Target: surface energy of 0.7 J/m², within 0.1 J/m², among 12 films with (110) faces. Method r2SCAN+D4, program unnamed, one candidate per run. Values of mean nearest-neighbour distance for the candidates are known from earlier calculations and are given in the following table.

| candidate | crystal structure | film | mean nearest-neighbour distance (Å) |
|---|---|---|---|
| Cd2SeS(110) | I-42d | 8.4 Å | 2.52 |
| Mg3ZnO4(110) | P4/mmm | 6.3 Å | 2.09 |
| ThSiO4(110) | I4_1/amd | 10.1 Å | 1.75 |
| In(110) | fcc | 9.8 Å | 3.21 |
| BP(110) | zinc blende | 11.3 Å | 1.93 |
| CdSiBi2(110) | I-42d | 11.5 Å | 2.72 |
| MgF2(110) | rutile | 16.4 Å | 1.95 |
| ZnTe(110) | zinc blende | 10.9 Å | 2.60 |
| MgO(110) | rock salt | 7.5 Å | 2.03 |
| MgZnO2(110) | P4/mmm | 17.0 Å | 2.11 |
| Cu2SiS3(110) | Cmc2_1 | 16.3 Å | 2.15 |
| GaSb(110) | zinc blende | 8.8 Å | 2.63 |

For films with (110) faces, a larger mean nearest-neighbour distance has mostly been found together with a lower surface energy in earlier results. The next candidate was selected on this basis. For BP(110), taken first, the surface energy is found to be 2.3 J/m². This is too high, so a crystal with a larger mean nearest-neighbour distance is taken next: CdSiBi2(110), with 2.72 Å. It gives 0.4 J/m². By the linear estimate, the mean nearest-neighbour distance should be about 2.60 Å. Nearest among the remaining crystals: ZnTe(110), 2.60 Å, giving 0.4 J/m². The value falls short of the target. A smaller mean nearest-neighbour distance is chosen, that of Cd2SeS(110) (2.52 Å), giving 0.5 J/m². This is too low, so a crystal with a smaller mean nearest-neighbour distance is taken next: MgZnO2(110), with 2.11 Å. It gives 1.1 J/m². The value exceeds the target. A larger mean nearest-neighbour distance is chosen, that of Cu2SiS3(110) (2.15 Å), giving 0.6 J/m². With this result the search ends, since this crystal is the one being looked for.